Suppose we need a crystal with a minimum direct gap of 0.62 eV, within 0.08 eV, from a set of 13 crystals of three elements. Calculations with LDA in CP2K 2026.2 are done for one candidate after another.

For each candidate the volume per atom is already known from earlier calculations. These values are collected below.

```
candidate  structure  volume per atom (Å³)
ScAlN2        Pca2_1                  11.3
GaIn3Se4        P3m1                  27.2
Al3Sb2P         Imm2                  25.3
MgTiO3          C2/m                  11.2
GaAl3As4       P-43m                  22.3
ScSbTe3          R3m                  29.5
Ge3SnO8         C2/m                   9.7
Ga3AsN2       Cmc2_1                  14.1
Al5BiSb4         R3m                  28.8
TiZnO3          Imma                   9.8
Ga3In5Se8       P3m1                  26.4
Ti2N2O        Cmc2_1                  15.8
InAlN2         I-42d                  12.4
```

The choice is guided by a trend seen in earlier results for crystals of three elements: a larger volume per atom mostly comes with a smaller minimum direct gap.

Starting with MgTiO3, we obtain 3.93 eV.

The result is too high. Following the rule of thumb, we pick Al5BiSb4, which has a larger volume per atom of 28.8 Å³, and obtain 1.16 eV.

Since the result is too high, we move to ScSbTe3, whose volume per atom of 29.5 Å³ is larger. Its result is 0.60 eV.

It matches the target of 0.62 eV, and the search stops with this crystal.